### Finding a crystal with a given substitution energy among gallium-doped crystals

The question is which of 9 gallium-doped crystals reaches a substitution energy of 2.64 eV, to within 0.10 eV. Each candidate is calculated separately with HSE06, using the unnamed code. The table below lists the change in volume per atom for each candidate. These values come from earlier calculations.

```
candidate,crystal structure,defect,change in volume (%)
Mo5Si3,I4/mcm,"Ga-doped, cell of 32 atoms",0.6
AlPt,P2_13,"Ga-doped, cell of 32 atoms",1.0
Nb3In,Pm-3n,"Ga-doped, cell of 32 atoms",-0.9
InRh,CsCl type,"Ga-doped, cell of 32 atoms",-1.0
TaSn2,I4/mcm,"Ga-doped, cell of 24 atoms",0.3
AlAgTe2,I-42d,"Ga-doped, cell of 32 atoms",0.0
Zr5Si3,P6_3/mcm,"Ga-doped, cell of 32 atoms",0.5
Mg2SiO4,P-3m1,"Ga-doped, cell of 42 atoms",1.2
CoSi2,fluorite,"Ga-doped, cell of 24 atoms",3.4
```

The choice is guided by earlier results for gallium-doped crystals. In these, the crystals with a larger change in volume per atom mostly also have a higher substitution energy.

1. Starting with Ga-doped Mo5Si3, we obtain 0.76 eV.
2. This is too low, so the next candidate should have a larger change in volume per atom. We take Ga-doped Mg2SiO4, whose change in volume per atom is 1.2 %. It gives 6.37 eV.
3. Linear estimate: a change in volume per atom of about 0.8 %. Nearest candidate left: Ga-doped AlPt, with 1.0 %. Result: 2.65 eV.

This matches the target of 2.64 eV within the tolerance, so this crystal is the one we are looking for.